# Selection of a crystal by elastic constant C44 from crystals that contain nitrogen

This search runs through 13 crystals that contain nitrogen one at a time, calculating the elastic constant C44 with PET-OMat-S in UPET, until one gives 157 GPa within 4 GPa.

Earlier calculations give the volume per atom of each candidate:

| candidate | structure | volume per atom (Å³) |
|---|---|---|
| Al2Ga3BN6 | P3m1 | 10.3 |
| Ta4Nb2C3N3 | P-62m | 11.3 |
| Ta2CrN3 | P-6 | 10.7 |
| Ta3NbN2 | P3m1 | 13.6 |
| V3CdN | Pm-3m | 13.0 |
| ZrCr2MoN4 | P3m1 | 10.0 |
| HfTi3C3N | R3m | 10.7 |
| B3P2N | P3m1 | 9.8 |
| Lu3InN4 | P4/mmm | 13.4 |
| HfVCN | P4/mmm | 10.8 |
| Zr3CN2 | I4/mmm | 12.4 |
| LaVBN | P4/nmm | 14.2 |
| Zr8Al4CN3 | P-3m1 | 16.8 |

Among crystals that contain nitrogen, a larger volume per atom has mostly gone with a lower elastic constant C44 in earlier results. The search uses this as a guide.

1. Run 1: Al2Ga3BN6, with an elastic constant C44 of 110 GPa.
2. The value is too low. The candidate B3P2N has a smaller volume per atom, 9.8 Å³, and its result is 154 GPa.

The search ends with this crystal.